# Finding the biaxial strain in the (001) plane that gives HBr (Cmc2_1) its target density

At which biaxial strain in the (001) plane does the density of HBr (Cmc2_1) come to 3.058 g/cm³, within 0.010 g/cm³? We answer this with r2SCAN+D3(BJ) runs in VASP 6.6.1. We can run the calculations only at -2.4, -1.2, 0, +1.2 and +2.4 %.

At -1.2 % the calculation returns 3.109 g/cm³.
So far the value is too high, and stretching a crystal usually lowers its density. This points to +1.2 % as the next setting. It gives 3.013 g/cm³.
A straight line through the last two runs reaches the target at about +0.1 %. The nearest available setting is 0 %, and it gives 3.059 g/cm³.
That lies close enough to 3.058 g/cm³, and the search ends after three runs.

Here are the runs from this entry, in the order they ran.

<table>
<tr><th>strain (%)</th><th>density (g/cm³)</th></tr>
<tr><td>-1.2</td><td>3.109</td></tr>
<tr><td>1.2</td><td>3.013</td></tr>
<tr><td>0</td><td>3.059</td></tr>
</table>